### Biaxial strain in the (001) plane as a means to set the mean nearest-neighbour distance of Si2CN4 (Aea2)

The question is at which biaxial strain in the (001) plane the mean nearest-neighbour distance of Si2CN4 (Aea2) reaches 1.507 Å, within 0.001 Å. Calculations with PBEsol in GPAW answer it. Runs are available only at -2.4, -1.2, 0, +1.2 and +2.4 %.

The search starts at 0 %. This gives 1.498 Å. The result so far is too low. Since stretching a crystal usually moves its atoms apart, the next setting is +2.4 %. It gives 1.514 Å. A straight line through the last two points crosses the target at about +1.3 %. The run at +1.2 %, the nearest setting, gives 1.506 Å. With this, the target is reached. Three runs were needed in total.

The table below lists all runs in the order in which they were made.

```json
[
  {"strain (%)": 0, "mean nearest-neighbour distance (Å)": 1.498},
  {"strain (%)": 2.4, "mean nearest-neighbour distance (Å)": 1.514},
  {"strain (%)": 1.2, "mean nearest-neighbour distance (Å)": 1.506}
]
```